**The band gap of crystals that contain zinc and the search for a target value**

Which of 10 crystals that contain zinc has a band gap of 0.84 eV, within 0.10 eV? To answer this, the band gap was calculated one candidate at a time using WC in Quantum ESPRESSO. All calculations were done on structures that had previously been relaxed with r2SCAN. The table below lists the known mean atomic mass of all the candidates.

\begin{tabular}{lrr}
\hline
candidate & structure & mean atomic mass (u) \\
\hline
Zn3SiSe & P3m1 & 60.64 \\
MgZnTe2 & P-31m & 86.22 \\
Zn2SeS & R3m & 60.45 \\
ZnHgSe2 & R3m & 105.98 \\
Zn5HgS6 & P3m1 & 59.99 \\
K2Zn6O7 & P4\_2/mnm & 38.83 \\
ZnWO4 & P2/c & 52.20 \\
MgZnCd2O4 & P1 & 47.31 \\
ZnGeO3 & R-3 & 37.20 \\
MgZnFe2F10 & C2 & 27.95 \\
\hline
\end{tabular}

Since earlier results for crystals that contain zinc show that a higher mean atomic mass generally comes with a smaller band gap, this was used as a guide in the search. Starting with ZnGeO3, the band gap comes out as 2.41 eV. The result is too high, which points to a higher mean atomic mass. The next candidate is therefore MgZnTe2, with a mean atomic mass of 86.22 u, and it gives 0.00 eV. According to a straight line through the last two results, a mean atomic mass of about 69.13 u should meet the target. The closest of the remaining crystals is Zn3SiSe, with 60.64 u, which gives 0.00 eV. This is too low, so the next candidate should have a lower mean atomic mass: K2Zn6O7, with a mean atomic mass of 38.83 u, which gives 0.79 eV. This value is sufficiently close to the target, so this crystal is the one the search was aiming for.